For ZnSnO3 (C2/m), the goal is a density of 6.321 g/cm³ within 0.010 g/cm³, and the pressure that gives it is sought through PET-MAD-S 1.6 calculations in UPET. The available settings were limited to 0, 1.5, 3 and 6 GPa.

The first run, at 3 GPa, gives 6.459 g/cm³.

The value so far is too high. Since pressure raises the density, the next setting is 1.5 GPa, which gives 6.391 g/cm³.

A straight line through the last two runs reaches the target at about 0.0 GPa. The nearest available setting is 0 GPa, which gives 6.320 g/cm³.

That result lies close enough to 6.321 g/cm³, so no further run is needed.